# Volume per atom of Zn2Cd3HgTe6 (P3m1) as a function of pressure

Here the volume per atom of Zn2Cd3HgTe6 (P3m1) should come out at 30.87 Å³, within 0.20 Å³. The unknown is the pressure. We search for it with PBE runs in VASP. Only a fixed set of settings is allowed: 0, 1.5, 3, 4.5 and 6 GPa.

Run one, at 6 GPa, returns 30.15 Å³.

So far the value is too low. Since pressure lowers the volume per atom, the search moves to 4.5 GPa. The result is 30.91 Å³.

The target is met, so the search finishes.